Goal: a minimum direct gap of 0.53 eV for Ga3AlAs4 (Pmm2), within 0.01 eV, set by strain along [100] under uniaxial stress. All runs are PBEsol calculations in VASP. Permitted settings for the runs are 0, +1, +2 and +3 %. Intermediate values are not available.

Run 1 is at 0 %: 0.75 eV.

The first run already used a setting at the end of the range, and its value came out too high. That leaves only the settings on one side of it, so the next run uses +2 %. It gives 0.61 eV.

From a straight line through the last two points, the target lies near +3.1 %. At +3 %, the nearest setting, the result is 0.53 eV.

The result lies within the tolerance, and no further runs are needed.